# Search over pressure for the band gap of ZrGeO4 (Cmmm)

Search over pressure for ZrGeO4 (Cmmm). Goal: band gap = 1.44 eV within 0.01 eV. Runs: PW91, Quantum ESPRESSO. Runs are available only at 0, 1.5, 3, 4.5 and 6 GPa.

First run at 0 GPa gives 1.33 eV. Result of the first run is below the target. That run already sat at the limit of the range, so the search can only move one way. 1.5 GPa gives 1.36 eV.

From a linear fit to the last two runs, target near 5.5 GPa. Closest setting 6 GPa gives 1.45 eV. Result 1.45 eV at 6 GPa, within tolerance. Search ends.